A worked search: band gap across crystals of 5 elements

Which crystal should we pick? The candidates are 15 crystals of 5 elements. The goal is a band gap of 3.0 eV, within 0.1 eV. We compute the band gap of each candidate separately, with r2SCAN in the unnamed code.

Each candidate's formation energy is known from earlier calculations. The table lists them.

| candidate | structure | formation energy (eV/atom) |
|---|---|---|
| AlGaIn2AsP3 | P1 | -0.4679 |
| BaSrHfPbO6 | F-43m | -2.7516 |
| Nb3Ru3Si2GeSn | Pm | -0.2957 |
| Hf6Ta2Si2GeC | C2 | -0.5184 |
| In8Ge2Sb4SeS | Amm2 | -0.2663 |
| AlIn5SbAs3P2 | P1 | -0.3814 |
| Al2Ga2SbAs2P | P2 | -0.4477 |
| BaSrCa2Sb2O | Imm2 | -1.8268 |
| Co3Mo3Si2GeSn | Pm | -0.0103 |
| SrCaZrSnO6 | F-43m | -2.9547 |
| Si4Ge3Sn2Pb2C5 | Pm | 0.5574 |
| Ba2Sr2RuMoO8 | Amm2 | -2.5698 |
| Cu2HgSiSe3S | Cm | -0.3915 |
| Ga2CuPSeS | C222_1 | -0.5972 |
| CdCu2SiSeS3 | Cm | -0.6088 |

Here a rule from crystals of 5 elements helps. As the formation energy goes up, the band gap mostly goes down in these crystals. We choose accordingly.

First up: Ba2Sr2RuMoO8. We get a band gap of 0.3 eV. Since the value is too low, a crystal with a lower formation energy is chosen next. This is SrCaZrSnO6, with -2.9547 eV/atom, and it gives 4.7 eV. A linear estimate gives a formation energy of about -2.8060 eV/atom. We choose BaSrHfPbO6, whose formation energy of -2.7516 eV/atom is the closest remaining. The calculation gives 3.1 eV. So this is the crystal that matches the target of 3.0 eV. The search ends.